We want to know the pressure at which ZrTiW2Si4 (Pmm2) has a density of 8.957 g/cm³, to within 0.040 g/cm³. The runs below were done with r2SCAN in VASP 6.6.1. Results can be looked up for the settings 0, 4, 8 and 16 GPa, but not for any intermediate setting.

A first calculation at 0 GPa yields 8.238 g/cm³. Given that the value is too low and that pressure raises the density, the appropriate next setting is 4 GPa. It yields 8.441 g/cm³. A straight line through the two latest points meets the target at roughly 14.2 GPa, so the next run is at the nearest available setting, 16 GPa. It yields 8.960 g/cm³. Since this is within the tolerance, the search is complete.